**A search among crystals of space group R3 for a chosen band gap**

Which of 14 crystals of space group R3 has a band gap of 2.32 eV, within 0.20 eV? We calculate the band gap with LDA (VWN) in FLEUR, one candidate at a time. Before these calculations, all structures were relaxed with a different method, PBE.

The following table lists the candidates together with their known mean atomic mass.

| candidate | mean atomic mass (u) |
|---|---|
| Mg2SiGeO6 | 25 |
| Li2HfMoO6 | 38 |
| Mg2HfSiO6 | 35 |
| Na2TiWO6 | 37 |
| Co3PtSi4 | 61 |
| Mg2SiSnO6 | 29 |
| Cu6Hg3As4S12 | 67 |
| Ga4Ni3Pt | 81 |
| Sc2RuBiO6 | 50 |
| Cd2GeSnO6 | 51 |
| Ni4SiGe3 | 60 |
| Al4Ni3Pt | 60 |
| TiAg2WO6 | 54 |
| Ni4Si3Ge | 49 |

Earlier results for crystals of space group R3 show that those with a higher mean atomic mass mostly have a smaller band gap, and we use this to guide the choice. Starting with Mg2HfSiO6, we obtain 4.71 eV. The value is too high. TiAg2WO6, whose mean atomic mass is higher at 54 u, comes next and gives 1.74 eV. A linear estimate from the last two results places the target near a mean atomic mass of 50 u. The nearest remaining candidate is Sc2RuBiO6 (50 u), which yields 0.00 eV. With Sc2RuBiO6, the result moved the wrong way. The rule of thumb is only a rough guide, and the mean atomic mass is not all that matters. We carry on. Since the result is below the target, the next candidate should have a lower mean atomic mass. We choose Li2HfMoO6 (38 u), which gives 2.45 eV. That is within the tolerance, so the search ends with this crystal.